## Data on crystals of space group R3: selection by shear modulus

A crystal with a shear modulus of 90.6 GPa, to within 2.0 GPa, is to be found among 10 crystals of space group R3. Each candidate is calculated in turn with MACE-MPA-0+D3(BJ) in MACE. Earlier calculations provide the formation energy of every candidate. The values are shown below.

```
candidate   formation energy (eV/atom)
ScGaIn2O6                      -2.3251
Lu2GaInO6                      -2.8939
Cd2GeSnO6                      -1.6125
CsCdAs3O6                      -1.4073
TiZn2GeO6                      -2.1447
LaYScAlO6                      -3.6384
MgTiCdSnO6                     -2.3845
Lu3GaO6                        -3.4123
LaAl2GaO6                      -2.9660
YAl3O6                         -3.3123
```

The choice was guided by earlier results for crystals of space group R3, in which the shear modulus is mostly lower where the formation energy is higher.

LaAl2GaO6 is calculated first. A shear modulus of 86.4 GPa is obtained. A crystal with a lower formation energy is required, as the last value is too low. Lu3GaO6, whose formation energy is -3.4123 eV/atom, yields 69.8 GPa. The result for Lu3GaO6 does not follow the rule of thumb and lies further from the target. Other factors besides the formation energy evidently play a part. The search continues. With the result too low, LaYScAlO6 is taken next, as its formation energy of -3.6384 eV/atom is lower. It gives 89.3 GPa. The target 90.6 GPa is thereby met, so this crystal was taken as the one looked for.